Looking for the right ionisation energy among sheets that contain bismuth

We have 8 sheets that contain bismuth and want the one with an ionisation energy of 5.428 eV, allowing 0.040 eV. The ionisation energy is calculated with r2SCAN+D3(BJ) in GPAW for one candidate at a time. The atomic positions and cell shapes were relaxed with PBE+D3(BJ) first.

Earlier calculations give the band gap of each candidate, listed in the table below.

```
candidate                           form  band gap (eV)
BiSbTeSe2           parallel, Se over Te          0.793
Bi2TeSe2                    single layer          1.519
Bi2Te2Se                        2 layers          0.710
Bi3SbTe6                    single layer          1.210
Bi2Se3                      single layer          1.251
Bi2Te3     parallel, Te over a deeper Te          0.770
BiI3                            3 layers          2.749
CaBiS2F                     single layer          0.962
```

For sheets that contain bismuth, a larger band gap mostly goes with a higher ionisation energy, according to earlier results. This helps us decide which candidate to try.

1. First we calculate Bi2Te2Se and obtain 5.220 eV.
2. That is too low, so the next candidate should have a larger band gap: CaBiS2F, with 0.962 eV. It gives 5.002 eV.
3. This goes against the rule of thumb: CaBiS2F takes us further from the target. Clearly the band gap is not the only factor, and the search goes on. Since we are below the target, we move to a larger band gap and try Bi2TeSe2, with a band gap of 1.519 eV. This gives 6.142 eV.
4. The last two results, joined by a straight line, point to a band gap of about 1.170 eV. Among those left, Bi3SbTe6 is closest at 1.210 eV. It gives 5.393 eV.

That is close enough to the target of 5.428 eV, so the search ends with this crystal after four runs.